# Finding the share of Br replaced by Cl that gives BiBr3 (single layer) a target mean nearest-neighbour distance

This workflow looks for the share of Br replaced by Cl that brings the mean nearest-neighbour distance of BiBr3 (single layer) to 2.8416 Å, with a tolerance of 0.0070 Å. The calculations use WC in SIESTA 5.4.2. Calculations are possible at 0, 16.7, 50, 83.3 and 100 %. Settings in between these values are not covered.

At 83.3 %, the first calculation gives 2.7611 Å. That is lower than needed. To find out which way to go, a second run is made at 50 %, with the result 2.7938 Å. A straight line through the last two runs reaches the target at about 1 %. The nearest available setting is 0 %, which gives 2.8916 Å. From the last two runs, a linear estimate puts the target at about 26 %. The run is made at 16.7 %, the nearest available setting, and gives 2.8375 Å. The search is complete after four runs, because this value is within the tolerance.